For CoCu3Pt3 (Imm2), the biaxial strain in the (001) plane is sought at which the volume per atom comes to 13.16 Å³ (within 0.02 Å³). The runs use EAM in LAMMPS. Runs are possible only at the following settings: 0, +0.75, +1.5 and +2.25 %.

The search starts at 0 %, which gives 12.94 Å³. +0.75 % is chosen next, because the value is too low and stretching a crystal usually gives it more volume. It gives 13.04 Å³. By a straight line through the last two points, the target lies at about +1.65 %. +1.5 % is nearest and gives 13.15 Å³. This matches the target of 13.16 Å³ within the tolerance, so the search ends after three runs.

In order, the runs were as follows.

```
strain (%)  volume per atom (Å³)
0                          12.94
0.75                       13.04
1.5                        13.15
```